A value of the biaxial strain in the (001) plane is sought for which Cs2SnI4BrCl (I4mm) has a minimum direct gap of 0.567 eV, within 0.020 eV. The minimum direct gap is calculated with PBE using Quantum ESPRESSO. The calculations were performed on structures previously relaxed at the r2SCAN level. Calculations are available only at the settings -1.5, 0, +1.5 and +3 %.

Starting at 0 %, the calculation yields 0.436 eV.

As the result is too low and a single run does not indicate the direction, a second calculation is performed at +1.5 %, yielding 0.564 eV.

The tolerance is met, and no further runs are needed. In all, two runs were made.